Out of 10 crystals that contain nickel, the aim was to find one with a Young's modulus of 206.60 GPa, allowing 7.00 GPa. Candidates were calculated one after another with WC in SIESTA 5.4.2. Before the search, we gathered the volume per atom of each candidate from earlier calculations:

```
candidate           volume per atom (Å³)
Al2NiRu (P4/mmm)                  12.641
Al2NiAg (R-3m)                    14.315
NiO (rock salt)                    8.873
MgNi2Te3 (P6_322)                 20.574
NiO (R-3m)                         8.829
Ni3Pd (Cu3Au type)                11.569
Ni3Ru (Cu3Au type)                11.197
NiAu3 (Cu3Au type)                15.543
CoNiAu2Sn4 (C2/m)                 19.371
NiO (P4_2/mmc)                     9.573
```

For crystals that contain nickel, earlier results indicated that a larger volume per atom mostly went with a lower Young's modulus. We used this to choose among the candidates.

1. The first candidate was Al2NiAg, whose Young's modulus came out as 128.98 GPa.
2. Since the value was below the target, the search moved to a smaller volume per atom with NiO (P4_2/mmc), at 9.573 Å³, which gave 123.89 GPa.
3. For NiO (P4_2/mmc), the result went the wrong way despite the rule of thumb. Clearly volume per atom was not all that mattered, and the search continued. Since the value was below the target, the search moved to a smaller volume per atom with NiO (R-3m), at 8.829 Å³, which gave 201.87 GPa.

The result was within the tolerance of the target, which identified this crystal as the one sought.